# A search among crystals of two elements for a given transverse speed of sound

The search covers 12 crystals of two elements, with a target transverse speed of sound of 1.83 km/s and a tolerance of 0.09 km/s. The transverse speed of sound of one candidate at a time is calculated with r2SCAN in the unnamed plane-wave code.

Values of mean nearest-neighbour distance for all candidates are available from previous calculations:

```
candidate,mean nearest-neighbour distance (Å)
TiW2 (I4/mmm),2.7111
AlPd (R-3m),2.6230
CaAg (CsCl type),3.1848
LaPt2 (cubic Laves),2.9252
FeSn (CsCl type),2.6787
SiGe (zinc blende),2.4013
Ru2W (P-3m1),2.5987
RuSn2 (I4/mcm),2.7897
NbZn3 (Cu3Au type),2.7584
ZnTe (P6_222),2.6911
MoP (NiAs type),2.4566
LaMg2 (cubic Laves),3.2880
```

In earlier results for crystals of two elements, the transverse speed of sound is mostly lower when the mean nearest-neighbour distance is larger. This relation is used to select the next candidate. The search starts with Ru2W, which gives 2.61 km/s. Since the value exceeds the target, a crystal with a larger mean nearest-neighbour distance is chosen next. This is NbZn3, at 2.7584 Å, which gives 3.16 km/s. Against the rule of thumb, NbZn3 moved the result away from the target. The mean nearest-neighbour distance is therefore not the only factor, and the search goes on. Since the value exceeds the target, a crystal with a larger mean nearest-neighbour distance is chosen next. This is CaAg, at 3.1848 Å, which gives 1.85 km/s. The target of 1.83 km/s is met by CaAg, at 1.85 km/s. The search took three runs.